The task is to find, among 12 crystals that contain potassium, one with a minimum direct gap of 1.402 eV to within 0.090 eV. I run LDA in GPAW 26.7.0 for one candidate after another. For the structures, I used the result of a relaxation with PBEsol done before these runs.

I start from the known mean atomic mass of the candidates, listed here.

| candidate | structure | mean atomic mass (u) |
|---|---|---|
| K2SnSe3 | P-1 | 72.3 |
| KIO3 | R3m | 42.8 |
| KLiO2 | P6_3/mmc | 19.5 |
| KLiMgTe2 | I-4m2 | 65.1 |
| KLiTa2O6 | Cmmm | 50.4 |
| K2HgO2 | I4/mmm | 62.2 |
| KBrO3 | R3m | 33.4 |
| KLiCdTe2 | I-4m2 | 82.7 |
| KLiNb2O6 | R32 | 32.8 |
| K4BeP2 | R-3m | 32.5 |
| KScO2 | R-3m | 29.0 |
| KAuO2 | Cmcm | 67.0 |

In earlier results for crystals that contain potassium, the minimum direct gap mostly went down when the mean atomic mass went up. This guides the search.

1. The search begins with KIO3. Its minimum direct gap is 2.074 eV.
2. That is too high, so I take a crystal with a higher mean atomic mass next: K2HgO2, whose mean atomic mass is 62.2 u. It gives 2.140 eV.
3. The result for K2HgO2 moved away from the target, against the rule of thumb, so the mean atomic mass is not all that counts. I continue the search. Since the target has been exceeded, KLiCdTe2 is chosen for its higher mean atomic mass of 82.7 u, and it gives 1.199 eV.
4. Drawing a straight line through the last two points, I expect the target near a mean atomic mass of 78.3 u. I take K2SnSe3, at 72.3 u the nearest one left, and get 1.444 eV.

This is the crystal I was looking for, so the search ends here.